Target shear modulus of TiB2 (P6/mmm): search over the share of Ti replaced by Al

We search for the share of Ti replaced by Al that gives TiB2 (P6/mmm) a shear modulus of 109.2 GPa within 7.0 GPa. The shear modulus is calculated with PET-OMAD-S in UPET. Only the settings 0, 33.3, 66.7 and 100 % are available for calculation.

The first run, at 33.3 %, gives 204.7 GPa. The value is too high. The direction is not yet known, so a further run is made at 66.7 %. It yields 157.7 GPa. The last step went the right way but not far enough. The next run, further on at 100 %, gives 104.8 GPa. This is within the tolerance. The search is complete. Interpolation between the runs puts exactly 109.2 GPa at about 97.2 %.